I searched 14 crystals of space group P-3m1 for a mean nearest-neighbour distance of 2.3726 Å, allowing 0.0800 Å. The calculations were made with PBE+D4 in VASP 6.6.1, one candidate after another. Below is the mean atomic mass of every candidate, which did not need to be calculated:

| candidate | mean atomic mass (u) |
|---|---|
| KAgI2 | 100 |
| BiTe | 168 |
| Al2SeS | 41 |
| ZnH2O2 | 20 |
| LiHgB2C2 | 42 |
| Al5InN6 | 28 |
| Li2MgO2 | 14 |
| MgH2O2 | 12 |
| ZnCd5O6 | 60 |
| Ag3Br2Cl | 86 |
| GaInCu2O4 | 47 |
| AlBAs2 | 47 |
| AlBN2 | 16 |
| KAgCl2 | 54 |

Among crystals of space group P-3m1, a higher mean atomic mass has mostly gone together with a larger mean nearest-neighbour distance in earlier results, and this guided the search. The search began with BiTe, which gave 3.1016 Å. This value is too high. A lower mean atomic mass was called for, so I chose KAgI2, at 100 u, which gave 3.1681 Å. With KAgI2 the result moved the wrong way, contrary to expectation from the mean atomic mass. Other factors evidently play a part, and I carried on with the search. As the value was too high, I moved to GaInCu2O4, whose mean atomic mass of 47 u is lower. It gave 1.9138 Å. A straight line through the last two results puts the target at a mean atomic mass of about 66 u. Of the candidates left, ZnCd5O6 comes nearest, at 60 u, and it gave 2.3224 Å. This crystal is therefore the one sought, found after four runs.